We seek the strain along [110] under uniaxial stress at which ZnFe5O8 (F-43m) has a uniaxial stress of -1.870 GPa, to within 0.400 GPa, and we use PET-OMat-S in UPET to find it. Our calculations admit no settings other than -2.4, -1.2, +1.2 and +2.4 %.

A first calculation at -2.4 % returns -4.296 GPa. The value so far is too low. Since more stretching needs more tensile stress, the next run moves to +1.2 %, which gives 1.967 GPa.

From a linear estimate through the last two points, the target lies at about -1.0 %. At -1.2 %, the closest available setting, the calculation gives -2.083 GPa. The result is close enough to the target of -1.870 GPa, so no further run is needed.